Finding the pressure that gives Na2GeO3 (Cmc2_1) the desired change in volume per atom

At which pressure does the change in volume per atom of Na2GeO3 (Cmc2_1) come to -11.9 %, within 1.0 %? The question was answered with r2SCAN calculations carried out in VASP. Runs are available at 5, 10, 15 and 20 GPa and at no other settings, which means the setting in question can only be one of these.

The initial run is made at 5 GPa and gives -6.7 %. With the first run placed at an extreme setting and its result too high, the remaining choices all lay on one side of it. The search therefore continued with 15 GPa, and the result there was -15.9 %.

A straight line through the last two runs reaches the target at about 10.7 GPa, so the nearest available setting, 10 GPa, is taken next and gives -11.8 %. That is close enough to -11.9 % to fall within the tolerance, and no further runs were needed.